Tuning the density of NiSi2 (fluorite) through the share of Ni replaced by Pd

The question was which share of Ni replaced by Pd brings the density of NiSi2 (fluorite) to 5.602 g/cm³, give or take 0.040 g/cm³. I answered it with r2SCAN runs in the unnamed plane-wave code. Keep in mind that the settings are limited to 0, 25, 50, 75 and 100 %.

I began with a run at 0 %. It came out at 4.878 g/cm³.

The value from the first run was too low, and that run already used an extreme setting. So the search can only go one way. 25 % comes next and gives 5.087 g/cm³.

A linear estimate from the last two runs puts the target near 87 %. I used 75 %, the closest setting available. The result was 5.465 g/cm³.

A straight line through the last two runs reaches the target at about 93 %. The nearest available setting is 100 %. It gave 5.620 g/cm³.

This lies within the tolerance of the target. The search took four runs.